The biaxial strain in the (0001) plane is sought at which Nb4PC2S (P-6m2) has an in-plane stress of −3.06 GPa within 0.70 GPa. Each run is a PBE calculation in the unnamed code. The accessible settings are limited to -2.4, -1.2, +1.2 and +2.4 %.

First run: +1.2 %, with 3.36 GPa.

Because more stretching needs more tensile stress, a value that is too high calls for a move to −1.2 %. That setting gives −3.45 GPa.

The target −3.06 GPa is met within the tolerance, which ends the search after two runs.

Exactly −3.06 GPa lies at about −1.06 %, by interpolation between runs.